## Determination of the biaxial strain in the (0001) plane at which NaLiNb2O6 (R3) attains a given band gap

The question to be answered is at which biaxial strain in the (0001) plane the band gap of NaLiNb2O6 (R3) reaches 3.18 eV, within 0.01 eV. It is answered by calculations with PBE in Quantum ESPRESSO 7.5. Prior to these calculations, each crystal structure was relaxed with PBEsol. The settings at which a calculation may be performed are restricted to 0, +1.2, +2.4 and +3.6 %.

A first run is made at +2.4 %, and a value of 3.09 eV is obtained. The value falls short of the target, but one run does not show which way to go. A further run at +3.6 % is made, and 3.03 eV is obtained. The result moved away from the target. A run is therefore made on the other side, at 0 %, and 3.18 eV is obtained. The result agrees with the target within the tolerance, so the search is stopped after three runs.